To find which of 10 crystals that contain phosphorus has a density of 4.5 g/cm³ within 0.1 g/cm³, I calculated the candidates one by one with GFN1-xTB in tblite.

The mean atomic mass of each candidate is already known and is listed in the following table.

| candidate | structure | mean atomic mass (u) |
|---|---|---|
| Al2In2P3N | Pmm2 | 49 |
| B4As2PN | Pmm2 | 30 |
| Al2AsP | C2 | 40 |
| B5SbP6 | Cm | 30 |
| Ga3As2P | P3m1 | 65 |
| Ga7As2P5 | R3m | 57 |
| Al7GaAs6P2 | Imm2 | 48 |
| InP | wurtzite | 73 |
| AlB5As2P4 | P3m1 | 30 |
| Al5In2P7 | R3m | 42 |

Among crystals that contain phosphorus, a higher mean atomic mass has mostly gone with a higher density in earlier results, and I chose candidates accordingly.

1. Starting with B4As2PN, I obtain 3.4 g/cm³.
2. To raise the result, I turned to Ga7As2P5, which has a higher mean atomic mass of 57 u. Its result is 4.1 g/cm³.
3. The last two results, joined by a straight line, point to a mean atomic mass of about 72 u. Among those left, InP is closest, at 73 u. It yields 4.5 g/cm³.

InP meets the target with 4.5 g/cm³, after three runs.